The goal is a volume per atom of 24.2 Å³ for MoTe2 (P6_3/mmc), within 0.1 Å³. The setting varied is the biaxial strain in the (0001) plane. Calculations use LDA in CP2K 2026.2. The available settings are limited to -3, -1.5, 0, +1.5 and +3 %.

A first calculation is made at 0 %. It returns 24.8 Å³. The current value is too high. It is known that stretching a crystal usually gives it more volume. The search therefore moves to -1.5 %, which gives 24.2 Å³. The result matches the target of 24.2 Å³ within the tolerance. No further runs are needed.